Tuning the density of TaTe2 (C2/m) by biaxial strain in the (001) plane

The aim is to find the biaxial strain in the (001) plane that brings the density of TaTe2 (C2/m) to 9.297 g/cm³ within 0.010 g/cm³, using rev-vdW-DF2 calculations performed in VASP. The available runs are restricted to the settings -1.5, -1, -0.5 and 0 %.

At -0.5 %, the first run yields 9.228 g/cm³. As the current value is too low and stretching a crystal usually lowers its density, the search moves to -1 %. The result there is 9.301 g/cm³. The result agrees with the target of 9.297 g/cm³ within the tolerance, so no further run is needed.